## Finding the pressure that gives TaInSe4 (P-6m2) the wanted density

The question is simple to state: what pressure gives TaInSe4 (P-6m2) a density of 7.46 g/cm³, to within 0.02 g/cm³? Calculations with PBE+D3(BJ) in GPAW 26.7.0 provide the answer. I can only run the calculation at the following settings: 0, 0.5, 1 and 2 GPa.

The first run, at 1 GPa, gives 7.65 g/cm³. My result is too high at this point. Since pressure raises the density, the next setting should be 0 GPa. It gives 7.46 g/cm³. With this I have reached 7.46 g/cm³ within the tolerance, after two runs in all.